Among 14 crystals that contain silicon, one with a density of 7.70 g/cm³ within 0.20 g/cm³ is sought. Each candidate is calculated separately using optB86b-vdW in VASP. The mean atomic mass of each candidate is already known and is listed below.

\begin{tabular}{lrr}
\hline
candidate & structure & mean atomic mass (u) \\
\hline
MoSiGe & P3\_212 & 65.55 \\
SiGeN2O & Cc & 28.95 \\
SrTi2Si2 & P-3m1 & 47.90 \\
HfMo2Si6 & C222 & 59.88 \\
SiPb & NiAs type & 117.64 \\
Si3Ge & C2/m & 39.22 \\
NbSiC2 & P3m1 & 36.25 \\
TiSi & Cmmm & 37.98 \\
CoSi & Pnma & 43.51 \\
Be2SiSnP4 & I-4 & 36.09 \\
W2SiGeO8 & Cmm2 & 49.70 \\
NiSi & rock salt & 43.39 \\
Si6GeSn & Cm & 44.98 \\
Ni2SiGe & P2\_1/m & 54.53 \\
\hline
\end{tabular}

Among crystals that contain silicon, a higher mean atomic mass has mostly gone together with a higher density in earlier results, and the choice was made accordingly. The search begins with Be2SiSnP4, which gives 3.28 g/cm³. Too low a value calls for a higher mean atomic mass. The next candidate, MoSiGe with 65.55 u, gives 7.55 g/cm³. This is the crystal being searched for, and the search ends after two runs.